For WMoN2 (Pmm2), find the strain along [100] under uniaxial stress at which the transverse strain comes to -0.48 % within 0.05 %. Each run is a calculation with r2SCAN in VASP 6.6.1. At settings other than -2, -1, +1 and +2 %, no runs are possible.

Starting at -1 %, the result is 0.23 %. So far the result is too high, and a crystal that is stretched in one direction usually shrinks across it. This points to +2 % as the next setting. It gives -0.46 %. That result is close enough to the target of -0.48 %, and the search stops after two runs.